## Selecting among crystals that contain iron by net spin moment per atom

Which of 12 crystals that contain iron reaches a net spin moment per atom of 1.1 μB, within 0.1 μB? Candidates are calculated one after another with LDA in Quantum ESPRESSO. Structural relaxation was done separately, with PBE, before these runs.

The density of states near the Fermi level of each candidate is known from earlier calculations and is listed below.

```
candidate	DOS within 0.2 eV of the Fermi level (states/eV per atom)
MnFeNi2 (P4/mmm)	0.9
FeNiPt2 (P4/mmm)	0.9
FeNi3 (Cu3Au type)	0.8
AlFe3 (Fm-3m)	0.9
AlFe (CsCl type)	1.1
Sr2FeOsO6 (P4/mmm)	0.5
ZnFeNi2 (Pmmm)	0.7
Fe2Ni (CdI2 type)	1.0
FeMoB2 (I4_1md)	0.5
Fe2CoAu (Pmmm)	0.8
Fe2Pd (P-3m1)	1.2
FeCo (R-3m)	1.2
```

Earlier results for crystals that contain iron mostly pair a higher density of states near the Fermi level with a larger net spin moment per atom. The next candidate is chosen on that basis. First run: Sr2FeOsO6, giving 0.5 μB. The value is too low. ZnFeNi2, whose density of states near the Fermi level is higher at 0.7 states/eV per atom, gives 0.9 μB. To raise the value, FeNi3 (density of states near the Fermi level 0.8 states/eV per atom, so higher) is tried: 1.2 μB. Search complete: FeNi3, with 1.2 μB, after three runs.